The question for this entry: at which biaxial strain in the (0001) plane does the in-plane stress of Pt2SbAs (P-6m2) reach 3.713 GPa, within 0.300 GPa? We answer it with SevenNet-0 calculations in SevenNet. Only -2, -1, +1 and +2 % are available as settings for a run.

The first run, at +1 %, gives 1.751 GPa. The current result is too low. It helps to recall that more stretching needs more tensile stress. Following that, we moved to +2 %, with a result of 3.551 GPa. That is within the tolerance, so the search ends here.